Here I try to find, out of 16 films that contain cadmium, one whose electron affinity is 4.68 eV within 0.05 eV. Each candidate is calculated separately with r2SCAN in VASP.

The table gives the band gap of each candidate, taken from earlier calculations.

```
candidate           crystal structure    film  band gap (eV)
ZnCdO2(110)                    P4/mmm   4.5 Å            0.4
MgCdHg3S5(100)                   Imm2   6.2 Å            1.2
CdZnS2(11-20)                     R3m  11.8 Å            2.3
Mg2Cd2HgTeSe4(100)                 C2   4.8 Å            1.6
ZnCdHgTe3(010)                   Imm2   6.7 Å            1.5
Zn2CdHg3Te6(010)                   Cm  13.4 Å            1.3
Cd4PbS5(010)                     C2/m   5.8 Å            0.2
CdTiO3(10-11)                     R-3   8.7 Å            3.1
MgCdHgTe3(010)                   Imm2   6.9 Å            1.7
ZnCdTeSe(11-20)                   R3m   6.4 Å            2.0
Ga4CdSb4S(11-20)                  R3m   4.3 Å            1.4
CdCu2GeSe4(100)                 I-42m   8.6 Å            0.8
Cd3Se2S(010)                   Cmc2_1   7.4 Å            1.8
Mg2Cd3Te5(11-20)                  R3m   9.2 Å            2.3
ZnCdTe2(11-20)                   P3m1  13.3 Å            1.9
ZnBeCdSe3(11-20)                 P3m1   5.9 Å            2.5
```

My choice was guided by earlier results for films that contain cadmium. In these, a larger band gap mostly comes with a smaller electron affinity. Starting with MgCdHgTe3(010), I obtain an electron affinity of 3.79 eV. Too low, so next comes ZnCdO2(110) with a smaller band gap of 0.4 eV, giving 4.35 eV. That is too low, so I take a crystal with a smaller band gap next: Cd4PbS5(010), with 0.2 eV. It gives 4.67 eV. With this result, the search is complete. This is the crystal I was after.